## Determination of the share of In replaced by Al at which GaInP2 (Cm) attains a specified volume per atom

The aim is a volume per atom of 21.78 Å³ (tolerance 0.20 Å³) for GaInP2 (Cm), to be reached by adjusting the share of In replaced by Al. All runs are carried out with the unnamed plane-wave code at the r2SCAN level. Calculations are available only at the settings 0, 33.3, 66.7 and 100 %.

The first run, at 0 %, gives 23.05 Å³. The first run was made at an extreme of the available settings, and the value obtained was too high. Only the settings on one side therefore remain, and 66.7 % is taken next. It gives 21.46 Å³. The target lies between the results at 0 % and 66.7 %, so 33.3 % is tried next. It gives 22.24 Å³. Although the target of 21.78 Å³ lies between the results for the adjacent settings 33.3 % and 66.7 %, both results are outside the tolerance, and the search is closed without a match. The closest value, 21.46 Å³, is obtained at 66.7 %. Interpolating linearly between the two results gives about 53 % for the target.